## Search among crystals that contain iodine for a target density

Goal: find which of 11 crystals that contain iodine has a density of 5.43 g/cm³, within 0.06 g/cm³. Candidates are calculated one at a time with rev-vdW-DF2 in Quantum ESPRESSO. For guidance, the table gives the mean atomic mass of every candidate, already known.

| candidate | mean atomic mass (u) |
|---|---|
| SnPbI4 (P2/m) | 138.9 |
| Tl2ICl (Amm2) | 142.8 |
| WBiI (P-6m2) | 173.2 |
| Ge2IN (Pmn2_1) | 71.5 |
| TlI (rock salt) | 165.6 |
| NbPI (P-6m2) | 83.6 |
| MgI2 (CdI2 type) | 92.7 |
| SnPbI6 (R3) | 135.9 |
| CdSnI4 (C2/m) | 123.1 |
| SrPbSbI (R3m) | 135.9 |
| Cd2Si2Sb3I3 (Cm) | 102.7 |

Earlier results for crystals that contain iodine show that those with a higher mean atomic mass mostly have a higher density. This guides the choice.

Run 1, Ge2IN: 5.10 g/cm³.

This is too low, so next is a crystal with a higher mean atomic mass: NbPI, with 83.6 u. It gives 5.48 g/cm³.

That matches the target of 5.43 g/cm³, so this crystal is the one sought. The search ends after two runs.